This section describes a search over 13 crystals that contain tin. The target is a Fermi velocity of 3.7 ×10⁵ m/s, with a tolerance of 0.3 ×10⁵ m/s, and each Fermi velocity is computed with PBE in SIESTA 5.4.2, one candidate at a time.

From earlier calculations, the mean nearest-neighbour distance of each candidate is already known. The values are listed below.

\begin{tabular}{lr}
\hline
candidate & mean nearest-neighbour distance (Å) \\
\hline
AlSnAsSe (P4/mmm) & 2.850 \\
MgAgAuSn (F-43m) & 2.968 \\
Zn2HgSn (F-43m) & 2.989 \\
SnPb (I-4m2) & 3.183 \\
AlSn3 (P-6m2) & 3.133 \\
GeSn2C (Pmm2) & 2.277 \\
LiAgSn2 (P-3m1) & 2.789 \\
CdSnN2 (R3m) & 2.128 \\
Ca2AgSn (Amm2) & 3.156 \\
HfSiSnC (P3m1) & 2.151 \\
AgAu2Sn (P-6m2) & 2.817 \\
LiAg2Sn (Heusler) & 2.904 \\
Nb2SnS (Imm2) & 2.595 \\
\hline
\end{tabular}

To choose among the candidates, we relied on a trend seen in earlier results for crystals that contain tin: a larger mean nearest-neighbour distance mostly comes with a higher Fermi velocity. We start with CdSnN2, which gives 1.9 ×10⁵ m/s. Too low, so we move to a larger mean nearest-neighbour distance. The candidate GeSn2C has 2.277 Å and gives 6.0 ×10⁵ m/s. The next candidate is chosen with a straight line through the last two results, which meets the target at a mean nearest-neighbour distance of about 2.193 Å. This is closest to HfSiSnC (2.151 Å), which gives 2.9 ×10⁵ m/s. The search is stopped at this point. Taken together, the results and the search rule place the mean nearest-neighbour distance of the wanted crystal between 2.151 Å and 2.277 Å, with 3.7 ×10⁵ m/s as the aim. No untried candidate has a mean nearest-neighbour distance inside that interval. The nearest value we obtained was 2.9 ×10⁵ m/s, for HfSiSnC.